### A target density among crystals of space group R3m

Among 11 crystals of space group R3m, the task is to identify a crystal whose density equals 6.056 g/cm³ within 0.200 g/cm³. Each candidate in turn is calculated with AM05 in SIESTA.

The known values of the mean atomic mass for the candidates are collected in the following table.

| candidate | mean atomic mass (u) |
|---|---|
| AgTe3 | 122.7 |
| SrTiO3 | 36.7 |
| MgSiN2 | 20.1 |
| BaTiO3 | 46.6 |
| SrHfO3 | 62.8 |
| ZnHgSe2 | 106.0 |
| Cd2TeS | 96.1 |
| AlGa3SbP3 | 56.4 |
| Ga4InSb4As | 95.6 |
| Al2Au2C3 | 69.1 |
| NaHO | 13.3 |

Among crystals of space group R3m, earlier results show that those with a higher mean atomic mass mostly also have a higher density. This trend guided the choice of candidates.

The first candidate is MgSiN2, and its density comes out as 3.037 g/cm³. Since the result lies below the target, the next candidate should have a higher mean atomic mass. This is SrHfO3, with 62.8 u, and its calculation gives 7.543 g/cm³. A straight line through the last two results puts the target at a mean atomic mass of about 48.7 u. Of the remaining candidates, BaTiO3 comes nearest, with 46.6 u, and it gives 6.008 g/cm³. This crystal therefore meets the target of 6.056 g/cm³, and no further candidates need to be examined.